Identification of a crystal with a prescribed ionisation energy among films with (11-20) faces

Calculations with r2SCAN in VASP are used to find, among 10 films with (11-20) faces, a crystal whose ionisation energy equals 4.96 eV to within 0.05 eV. Only one candidate is calculated at a time. Prior to these calculations, all structures had been relaxed with PBEsol. Values of band gap from earlier calculations are given below for all candidates.

\begin{tabular}{lrrr}
\hline
candidate & crystal structure & film & band gap (eV) \\
\hline
Sn5Te4Se(11-20) & R-3m & 4.4 Å & 1.04 \\
B2SbAs(11-20) & R3m & 8.9 Å & 0.46 \\
CoAgO2(11-20) & R-3m & 5.7 Å & 0.51 \\
AlGaSbAs(11-20) & P3m1 & 6.3 Å & 0.71 \\
Ge4SnTe2S3(11-20) & R3m & 4.0 Å & 1.26 \\
Sn2TeS(11-20) & R-3m & 8.5 Å & 0.80 \\
Y2ScAlO6(11-20) & P-6m2 & 3.5 Å & 4.12 \\
MnTe(11-20) & wurtzite & 6.6 Å & 0.70 \\
MgTe(11-20) & wurtzite & 6.8 Å & 3.20 \\
AlGaPN(11-20) & P3m1 & 5.2 Å & 1.54 \\
\hline
\end{tabular}

Among films with (11-20) faces, earlier results indicate that the ionisation energy is mostly higher where the band gap is larger. This trend was used in selecting candidates.

For Sn5Te4Se(11-20), the first candidate, the ionisation energy is calculated to be 4.73 eV. As the value falls short of the target, a candidate with a larger band gap is chosen, namely AlGaPN(11-20) (1.54 eV), which yields 5.58 eV. Based on a straight line through the last two values, the target lies at a band gap of approximately 1.18 eV. The closest candidate not yet calculated is Ge4SnTe2S3(11-20), at 1.26 eV, and its result is 5.11 eV. The search for a crystal with 4.96 eV was ended after three runs. The results indicate that such a crystal should have a band gap between 1.04 eV and 1.26 eV, yet the untried candidates all lie outside this range. The closest result is that of Ge4SnTe2S3(11-20), 5.11 eV.